This section determines the strain along [11-20] under uniaxial stress at which the volume per atom of Sc4AlN5 (R-3m) reaches 10.922 Å³, within 0.005 Å³. The answer is obtained from PBE calculations in VASP. The available runs are restricted to the settings -1.5, -1, -0.5 and 0 %.

Starting at -1 %, the calculation returns 10.860 Å³. It is known that stretching a crystal usually gives it more volume. With the present value too low, the appropriate next setting is -0.5 %, and it gives 10.891 Å³.

Drawing a straight line through the two most recent results gives about 0.00 % for the target. The run at 0 %, the nearest available setting, gives 10.922 Å³. With this result the target of 10.922 Å³ is met within the tolerance, and the search ends.